# Which biaxial strain in its plane gives GaTe (single layer) the wanted electron affinity

Question: for which biaxial strain in its plane is the electron affinity of GaTe (single layer) equal to 3.48 eV, within 0.01 eV? I settle it with calculations at the HSE06@PBE level in GPAW. I did not relax the structures again, as this had been done beforehand with r2SCAN. Runs are only possible at -2, -1, 0, +1 and +2 %.

My first calculation is at 0 %, and the result is 3.52 eV. The value is above the target. To learn which direction lowers it, I run a second point at −1 % and get 3.48 eV. I am now within the tolerance of the target and stop after two runs.